The question is which of 12 crystals that contain strontium has a shear modulus of 23 GPa, within 3 GPa. To answer it, the shear modulus is calculated with PBEsol in VASP 6.6.1, one candidate after the other. For each candidate, the mean nearest-neighbour distance is already available from earlier calculations.

```
candidate,mean nearest-neighbour distance (Å)
NaSr2AsI2 (P-6m2),3.170
SrAlGeH (P3m1),2.122
SrAl2Bi2 (P6_3/mmc),2.825
SrTiGaIr (F-43m),2.837
SrMg2AsP (P3m1),2.727
BaSrZr2O6 (P4/mmm),2.244
SrCuH3 (cubic perovskite),2.007
Sr2TaBiO6 (C2/m),2.126
BaSrHf2O6 (I-42m),2.199
Sr3CaBr2N2 (Pm),2.683
KSr2AsI2 (P-6m2),3.281
Sr2PBr (R-3m),3.059
```

For crystals that contain strontium, earlier results suggest that the mean nearest-neighbour distance and the shear modulus tend to move in opposite directions. Candidates with a larger mean nearest-neighbour distance are therefore expected to have a lower shear modulus. We start with KSr2AsI2, which gives 13 GPa. The result lies below the target. The next candidate therefore has a smaller mean nearest-neighbour distance: NaSr2AsI2, at 3.170 Å, which gives 11 GPa. Contrary to the rule of thumb, NaSr2AsI2 took the value further from the target. The mean nearest-neighbour distance is clearly not all that counts, and the search continues. Since the value is too low, we turn to Sr2PBr, with a smaller mean nearest-neighbour distance of 3.059 Å. The result is 20 GPa. This is the crystal that was sought, and no further candidates need to be checked.